Here is our question. Which of 9 crystals of three elements has a volume per atom of 13.89 Å³, within 0.40 Å³? We calculate the volume per atom for one candidate at a time, using PBE in VASP.

Each candidate has a known mean atomic mass. The following table lists them.

\begin{tabular}{lrr}
\hline
candidate & structure & mean atomic mass (u) \\
\hline
TbNiSn4 & Cmmm & 115 \\
MgSiO3 & R-3 & 20 \\
LaFe3Si2 & P6/mmm & 60 \\
Pd6SiGe2 & P3 & 90 \\
Ga3AlAs4 & Pmm2 & 67 \\
Sc2Mn3Si & P6\_3/mmc & 47 \\
Ba4Ni5P5 & Cmcm & 71 \\
GaIn2Sb3 & Cc & 111 \\
Zn2SnS3 & I4/mmm & 58 \\
\hline
\end{tabular}

The mean atomic mass is a good guide here. For crystals of three elements, earlier results show that a higher mean atomic mass mostly means a larger volume per atom. We choose candidates with this in mind.

The first candidate is LaFe3Si2. Its volume per atom comes out as 14.94 Å³. The value lies above the target. The next candidate should have a lower mean atomic mass. Zn2SnS3 has 58 u, and it gives 19.55 Å³. The result for Zn2SnS3 moved away from the target. This goes against the rule of thumb. So the mean atomic mass is not all that counts. We continue the search. With the result too high, Sc2Mn3Si is calculated next, as its mean atomic mass of 47 u is lower. The value obtained is 14.13 Å³. That is a match. The crystal meets the target of 13.89 Å³, and the search ends after three runs.